## Locating a crystal of specified minimum optical phonon frequency among crystals of space group P3m1

Candidates are drawn from 11 crystals of space group P3m1, and for each in turn the minimum optical phonon frequency is calculated with r2SCAN in the unnamed plane-wave code. The aim is a value of 19.2 cm⁻¹, within 2.0 cm⁻¹.

The volume per atom of each candidate is known from earlier calculations and is listed below.

| candidate | volume per atom (Å³) |
|---|---|
| ZnCd3S4 | 23.9 |
| ZnCd3Se4 | 27.3 |
| Mg3BiSb | 27.0 |
| AlGaBiAs | 27.3 |
| ZnCd3Te4 | 33.6 |
| Zn2Cd2TeS3 | 24.5 |
| AlGa2In3N6 | 13.3 |
| AlGa3In2N6 | 12.6 |
| AlGaSbP | 24.5 |
| AlIn3As4 | 27.0 |
| Hg4Se3S | 28.7 |

For crystals of space group P3m1, earlier calculations indicate that the minimum optical phonon frequency is mostly lower where the volume per atom is larger. The selection of candidates follows this trend. The first candidate is AlGaBiAs, with a minimum optical phonon frequency of 28.6 cm⁻¹. With the result above the target, Hg4Se3S follows, having a volume per atom of 28.7 Å³, which is larger. Its result is 18.0 cm⁻¹. The result falls within the tolerance of the target, so this is the crystal being sought.